This section searches 11 crystals of space group P4/mmm that contain carbon for one whose net spin moment per atom is 0.368 μB, within 0.030 μB. Each candidate is calculated in turn with PBEsol in Quantum ESPRESSO. The following table lists the density of states near the Fermi level of each candidate, taken from earlier calculations.

| candidate | DOS within 0.2 eV of the Fermi level (states/eV per atom) |
|---|---|
| Mn6ZnGaC2 | 0.84 |
| TiCrCN | 0.62 |
| Mn6ZnSnC2 | 0.82 |
| Mn6ZnGeC2 | 0.78 |
| Mn6GeSnC2 | 0.72 |
| TaCrC2 | 0.60 |
| HfCrC2 | 0.57 |
| Mn6AlAuC2 | 0.70 |
| Mn6ZnAlC2 | 0.81 |
| SrFeCO2 | 0.35 |
| Mn6ZnInC2 | 1.01 |

In earlier results for crystals of space group P4/mmm that contain carbon, a larger net spin moment per atom is mostly found together with a higher density of states near the Fermi level. This helps in picking the next candidate.

The search starts with Mn6GeSnC2, which gives a net spin moment per atom of 0.605 μB. The result is too high. Turning to a lower density of states near the Fermi level, the next candidate is HfCrC2 (0.57 states/eV per atom), which gives 0.386 μB. This matches the target of 0.368 μB, so the search stops with this crystal.